# Finding the shear strain between [001] and [100] that gives AlInAs2 (P-4m2) the wanted band gap

The task is to find out at which shear strain between [001] and [100] the band gap of AlInAs2 (P-4m2) equals 1.807 eV, within 0.002 eV, using calculations with B3PW91 in PySCF. Keep in mind that the structures were first relaxed with PBEsol, and only then were the values calculated with another method. One practical point before we go on: calculations can be done only at 0, +1.5, +3 and +4.5 %.

The calculation at 0 % comes first and gives 1.812 eV. Here is what we know so far: the first run used the end of the range, and its value is too high. The remaining settings all lie on one side of it. Trying +1.5 % next, we get 1.800 eV. Neither 0 % nor +1.5 % gets within the tolerance, even though the target of 1.807 eV lies between their results and no setting lies between them. We take 0 % as the closest, with 1.812 eV. For a rough idea, a straight line between the two results meets the target at about +0.6 %.